Using r2SCAN in VASP 6.6.1, we calculated the effective electron mass of one candidate at a time, looking among 11 crystals that contain scandium for a value of 1.15 mₑ within 0.09 mₑ. Before these calculations, the crystal structures had been relaxed with PBE.

From earlier calculations, the band gap was available for all candidates, as shown here.

```
candidate	band gap (eV)
ScAlGa4N6 (P3m1)	2.606
Sc2AlInN4 (P3m1)	2.316
KScHf2O6 (Pmm2)	3.334
La2YScO6 (Pm)	3.836
Sc2AlInN4 (Pmmm)	1.278
KScTi2O6 (Amm2)	2.861
ScAlO3 (R3m)	4.544
ScGaN2 (Cm)	2.900
Sc2O3 (Ia-3)	4.386
Sc2AlGaN4 (Cm)	1.450
Sc3In2N5 (I4/mmm)	0.878
```

The choice was guided by earlier results for crystals that contain scandium: among them, a larger band gap mostly came with a larger effective electron mass. The search started with ScAlO3. Its effective electron mass was 1.61 mₑ. The last value exceeded the target, so Sc2O3, with its smaller band gap of 4.386 eV, was calculated next, giving 1.15 mₑ. This crystal fell within the tolerance, so the search was complete after two runs.